We search 9 films that contain sulfur for one with an ionisation energy of 4.724 eV, within 0.090 eV, and calculate the ionisation energy with HSE06@PBE in GPAW for one candidate at a time. The crystal structures come from an earlier relaxation with PBE. The following table collects the band gap of the candidates from earlier calculations.

| candidate | crystal structure | film | band gap (eV) |
|---|---|---|---|
| Al2CS(11-20) | P3m1 | 6.9 Å | 2.4 |
| KYS2(11-20) | R-3m | 10.1 Å | 3.2 |
| Si4SO7(110) | – | 12 Å, S at the surface | 4.3 |
| LiGaS2(110) | I-42d | 8.0 Å | 3.8 |
| Ge2SnTe2S(010) | Cm | 4.2 Å | 1.5 |
| Zn2CdSeS2(100) | Imm2 | 6.0 Å | 2.8 |
| KBiS2(11-20) | R-3m | 6.2 Å | 1.4 |
| NaSbSeS(11-20) | R3m | 8.1 Å | 2.1 |
| SnPb2SeS2(11-20) | P3m1 | 8.5 Å | 1.6 |

For films that contain sulfur, earlier results show that the ionisation energy mostly rises with the band gap, with a larger band gap giving a higher ionisation energy. This steers the search.

For LiGaS2(110), the first candidate, we get 7.122 eV. Too high. We therefore turn to SnPb2SeS2(11-20), whose band gap is smaller at 1.6 eV, and obtain 4.813 eV. With this result the crystal matches 4.724 eV, and the search stops after two runs.